### Density of LiNbO2 (P6_3/mmc) as a function of strain along [11-20] under uniaxial stress

Question: at which strain along [11-20] under uniaxial stress does the density of LiNbO2 (P6_3/mmc) reach 5.837 g/cm³, within 0.006 g/cm³? Calculations with PET-OMat-S+D3(BJ) in UPET 0.3.1 answer it. The calculations can be done at -3, -2, -1 and 0 % and at no other setting.

At 0 %, the first run gives 5.755 g/cm³. Because stretching a crystal usually lowers its density and the current value is too low, the next setting to try is -1 %. This yields 5.789 g/cm³.

From the last two runs, a straight line puts the target at about -2.4 %. At -2 % the value is 5.819 g/cm³. The last two runs define a straight line. It hits the target near -2.6 %. The run at -3 %, the nearest setting, gives 5.850 g/cm³. The target of 5.837 g/cm³ sits between two neighbouring settings, -3 % and -2 %. Neither result is within the tolerance. The best available choice is -3 %, which gives 5.850 g/cm³. A linear estimate places the target at about -2.6 %.